**Determination of the pressure that yields a prescribed lattice parameter c in Si7PbC8 (P3m1)**

The aim is a lattice parameter c of 20.92 Å for Si7PbC8 (P3m1), with a tolerance of 0.02 Å. The required pressure is located by a series of MACE-MPA-0+D3(BJ) calculations in MACE 0.3.16. The settings considered here are restricted to 0, 4, 8, 12 and 16 GPa.

Starting at 0 GPa, the calculation gives 21.33 Å. It is known that pressure usually shortens the lattice parameters. With the current value too high, the calculation was therefore repeated at 4 GPa, which yielded 21.22 Å.

A linear estimate from the last two runs places the target near 14.9 GPa. The closest setting available is 16 GPa, and it yields 20.92 Å. The result is therefore sufficiently close to the target of 20.92 Å, and no further runs were needed.